## Finding the pressure that gives Au (fcc) a chosen Fermi velocity

The goal here is to find the pressure at which Au (fcc) has a Fermi velocity of 13.520 ×10⁵ m/s, within 0.009 ×10⁵ m/s. We answer this with LDA, using Quantum ESPRESSO. The set of allowed settings is limited to 0, 2.5, 5 and 7.5 GPa.

As a starting point, we take 5 GPa. The result is 13.576 ×10⁵ m/s.

We are above the target, but one run cannot tell us the direction. A second run at 2.5 GPa gives 13.519 ×10⁵ m/s.

With this result close enough to 13.520 ×10⁵ m/s, the search ends after two runs.

Between the runs, an interpolation gives about 2.54 GPa as the point where the value equals 13.520 ×10⁵ m/s exactly.